Which of these 14 crystals that contain tantalum has a volume per atom of 17.5 Å³, give or take 0.3 Å³? We go through them one by one, computing the volume per atom with r2SCAN in the unnamed plane-wave code. To guide the choice, this is the mean atomic mass of every candidate, already known:

| candidate | structure | mean atomic mass (u) |
|---|---|---|
| Ta3Al5 | P4/mmm | 85 |
| TaWMo | I4mm | 154 |
| TaMo2CN2 | P3m1 | 69 |
| Ta2Ag | Cmmm | 157 |
| Hf2TaC3 | P-3m1 | 96 |
| Ta2NbRuN4 | Pmm2 | 76 |
| TaW3CN3 | P3m1 | 98 |
| Ta4W | I4/m | 182 |
| Mg2TaPt3 | P4/mmm | 136 |
| TaN | wurtzite | 97 |
| TiTa2VC2 | P3m1 | 81 |
| TaWSi2Ge2 | Cmmm | 94 |
| Ta3Nb3C2N4 | Cm | 75 |
| YTiTa2O8 | C2 | 52 |

Earlier results for crystals that contain tantalum show that a higher mean atomic mass mostly goes with a larger volume per atom, and we use that to pick the next candidate. Our first pick is Ta3Nb3C2N4. It comes out at 10.8 Å³. Since that is too low, Ta2Ag, with a higher mean atomic mass of 157 u, is next. Result: 17.6 Å³. This is the one we wanted, and the search ends after two runs.